Goal: find which of 10 crystals of space group Fm-3m has a volume per atom of 29.917 Å³, within 0.700 Å³. The volume per atom is calculated for one candidate at a time with r2SCAN in GPAW. Candidates with their known mean atomic mass:

```
candidate  mean atomic mass (u)
Ba2ZnWO6                  61.99
Rb2GeF6                   39.73
Rb2NaCoF6                 36.68
Ba2VInO6                  53.64
Cs2WCl6                   73.60
Ca2SnPbO6                 50.21
Ca2FeH6                   15.78
InSn3                    117.74
KNa2ScF6                  24.40
Cs3BiBr6                 108.71
```

Earlier results for crystals of space group Fm-3m show that those with a higher mean atomic mass mostly have a larger volume per atom. This guides the choice. KNa2ScF6 is calculated first and gives 17.356 Å³. Since the value is too low, Ba2ZnWO6 is tried next for its higher mean atomic mass of 61.99 u. It gives 13.482 Å³. Contrary to the rule of thumb, Ba2ZnWO6 moved away from the target, so the mean atomic mass is not all that matters. The search continues. Since the value is too low, Cs3BiBr6 is tried next for its higher mean atomic mass of 108.71 u. It gives 48.141 Å³. A straight line through the last two results puts the target at a mean atomic mass of about 84.14 u. Of those left, Cs2WCl6 comes nearest (73.60 u) and gives 30.032 Å³. That matches the target of 29.917 Å³ within the tolerance. Search done after four runs.